At which biaxial strain in the (0001) plane does YScB2O6 (R-3) attain a volume per atom of 11.320 Å³, within a tolerance of 0.020 Å³? Calculations with PBE in VASP are used to answer this. Runs can be carried out at 0, +1, +2 and +3 % only.

At 0 %, the starting point, the calculation returns 11.166 Å³. The present value is too low. As stretching a crystal usually gives it more volume, the appropriate next setting is +1 %. The calculation at this setting gives 11.261 Å³.

From the last two points, a linear estimate puts the target at roughly +1.6 %. Using +2 %, the nearest available setting, the calculation gives 11.357 Å³. For the neighbouring settings +1 % and +2 %, the calculated values enclose the target of 11.320 Å³. Neither is within the tolerance, so the search closes without a result. The closest value, 11.357 Å³, belongs to +2 %, and a linear estimate places the target near +1.6 %.

The following table records every run described above, in the order of execution.

| strain (%) | volume per atom (Å³) |
|---|---|
| 0 | 11.166 |
| 1 | 11.261 |
| 2 | 11.357 |